Task: find which of 11 crystals of space group Pmn2_1 has a minimum direct gap of 5.67 eV within 0.10 eV, calculating the minimum direct gap with PBE in the unnamed plane-wave code for one candidate at a time. From earlier calculations, the candidates have the following mean nearest-neighbour distances.

```
candidate  mean nearest-neighbour distance (Å)
CdSO4                                     1.62
InHO2                                     1.45
TiWO5                                     1.81
OsSbP                                     2.45
GaHO2                                     1.40
AlHO2                                     1.37
LiAgF2                                    1.99
TaVO5                                     1.79
AlInAs2                                   2.52
ZrHfO4                                    2.11
MgAu2SiS4                                 2.24
```

Earlier results for crystals of space group Pmn2_1 show that those with a larger mean nearest-neighbour distance mostly have a smaller minimum direct gap. This guides the choice.

First: TiWO5, giving 1.87 eV.

The result is too low. AlHO2, with the smaller mean nearest-neighbour distance of 1.37 Å, follows and gives 5.65 eV.

This is the crystal sought. The search took two runs.